### Pressure required for a target lattice parameter c in NiAs (NiAs type)

Calculations with r2SCAN in VASP are used to find the pressure at which NiAs (NiAs type) has a lattice parameter c of 4.949 Å, within 0.008 Å. Only the settings 0, 2, 4 and 8 GPa are available for runs.

The search is started at 0 GPa, where 5.007 Å is obtained.

The value obtained so far is too high. Since pressure usually shortens the lattice parameters, 2 GPa was run next, and 4.985 Å was obtained.

A linear estimate from the last two runs places the target at about 5.3 GPa. The run is made at 4 GPa, the nearest available setting, and gives 4.964 Å.

As the last step fell short, the search continues in the same direction at 8 GPa, where 4.925 Å is found.

Between the adjacent settings 4 GPa and 8 GPa the result passes 4.949 Å, but neither run is within the tolerance. The search therefore ends with no setting found. 4.964 Å, for 4 GPa, is the closest value, and a straight line between the two results reaches 4.949 Å at about 5.5 GPa.